We searched 9 crystals that contain calcium for a crystal whose volume per atom equals 24.2 Å³ to within 0.9 Å³, calculating one candidate at a time with r2SCAN in VASP 6.6.1. The table below lists the mean atomic mass, known in advance for each candidate.

```
candidate  structure  mean atomic mass (u)
CaCd3O4        Pm-3m                  55.2
Ca4Te3S        Pm-3m                  71.9
Ba3CaBr8       Pm-3m                  90.9
CaZnF4        P4/mmm                  30.2
SrCa3Pb12      Im-3m                 168.4
CaTiO3        I4/mcm                  27.2
Ca2LaGeP        P4mm                  64.5
CaSe       CsCl type                  59.5
CaCd2P2        P-3m1                  65.4
```

Among crystals that contain calcium, earlier results showed that the volume per atom was mostly larger where the mean atomic mass was higher, and candidates were chosen accordingly. The first candidate was CaCd3O4, for which the volume per atom came out as 13.3 Å³. As the last result was too low, the search moved to a higher mean atomic mass and took Ba3CaBr8 (90.9 u), giving 36.3 Å³. The straight line through the previous two results reached the target at a mean atomic mass of about 72.1 u. Among those left, Ca4Te3S was nearest, at 71.9 u, and its result was 30.5 Å³. A linear estimate from the two most recent results put the target near a mean atomic mass of 51.3 u. The closest remaining candidate was CaSe, with 59.5 u, which yielded 24.1 Å³. This value agreed with the target of 24.2 Å³ within the tolerance, and the crystal was taken as the one sought.